Crystals of 5 elements screened by band gap

Among 10 crystals of 5 elements, one with a band gap of 3.256 eV, within 0.060 eV, was sought. Each candidate was calculated in turn with PBEsol in ABINIT.

The mean nearest-neighbour distance of each candidate was known from earlier calculations and is listed below.

```json
[
  {"candidate": "KPH2SO3", "structure": "Cm", "mean nearest-neighbour distance (Å)": 1.50},
  {"candidate": "BaSrZnWO6", "structure": "F-43m", "mean nearest-neighbour distance (Å)": 2.12},
  {"candidate": "HfSiGeSnO8", "structure": "Imm2", "mean nearest-neighbour distance (Å)": 1.86},
  {"candidate": "ZrHfTiSiO8", "structure": "I-4", "mean nearest-neighbour distance (Å)": 1.81},
  {"candidate": "BaNaNbSnO6", "structure": "F-43m", "mean nearest-neighbour distance (Å)": 2.16},
  {"candidate": "Li4Ti2SiGeO10", "structure": "P-4m2", "mean nearest-neighbour distance (Å)": 1.77},
  {"candidate": "ZrHfTiPb3O9", "structure": "P3m1", "mean nearest-neighbour distance (Å)": 2.08},
  {"candidate": "BaSrNbBiO6", "structure": "I-4", "mean nearest-neighbour distance (Å)": 2.16},
  {"candidate": "BaSrHfNbO6", "structure": "F-43m", "mean nearest-neighbour distance (Å)": 2.20},
  {"candidate": "Y3BiSeSO4", "structure": "Amm2", "mean nearest-neighbour distance (Å)": 2.40}
]
```

Among crystals of 5 elements, a larger mean nearest-neighbour distance mostly went with a smaller band gap in earlier results, and the search made use of this.

1. The first candidate was ZrHfTiPb3O9, with a band gap of 2.800 eV.
2. To raise the value, a smaller mean nearest-neighbour distance was needed. HfSiGeSnO8, with a mean nearest-neighbour distance of 1.86 Å, came next and gave 2.288 eV.
3. HfSiGeSnO8 did not follow the rule of thumb, and its result lay further from the target. The mean nearest-neighbour distance was thus not all that counted, and the search went on. Being too low, this pointed to a crystal with a smaller mean nearest-neighbour distance. The choice was Li4Ti2SiGeO10, with 1.77 Å, and it gave 3.521 eV.
4. A linear estimate from the last two results placed the target near a mean nearest-neighbour distance of 1.79 Å. The closest remaining candidate was ZrHfTiSiO8, at 1.81 Å, which gave 3.221 eV.

This crystal satisfied the target within the tolerance, and no further candidates were checked.